This section searches 9 crystals that contain silicon for a mean nearest-neighbour distance of 2.35 Å ± 0.03 Å. Calculations use AM05 in SIESTA 5.4.2, one candidate at a time. The candidates and their known mean atomic mass:

| candidate | mean atomic mass (u) |
|---|---|
| WSiGe2O8 (P3m1) | 40.43 |
| WSi2 (fluorite) | 80.00 |
| CaSiO3 (cubic perovskite) | 23.23 |
| NbNiSi (half-Heusler) | 59.89 |
| SiGe3Sn2N8 (Cm) | 42.53 |
| SnSiO4 (Cmmm) | 35.13 |
| Si3N4 (I-43d) | 20.04 |
| Si5Ge2C3 (R3m) | 32.17 |
| Si3N4 (P6_3/m) | 20.04 |

The choice of the next candidate follows a trend seen in earlier results for crystals that contain silicon: a higher mean atomic mass mostly comes with a larger mean nearest-neighbour distance. Candidate 1: WSiGe2O8, result 1.71 Å. This is too low, so a crystal with a higher mean atomic mass is next: WSi2, with 80.00 u. It gives 2.52 Å. This is too high, so a crystal with a lower mean atomic mass is next: NbNiSi, with 59.89 u. It gives 2.43 Å. A straight line through the last two results puts the target at a mean atomic mass of about 42.01 u. Of the candidates left, SiGe3Sn2N8 comes nearest, at 42.53 u, and it gives 1.96 Å. The search ended without a match. Based on the results so far and the rule that guided the search, the wanted crystal should have a mean atomic mass between 42.53 u and 59.89 u. None of the untried candidates lies in that range. The closest result was that of NbNiSi, at 2.43 Å.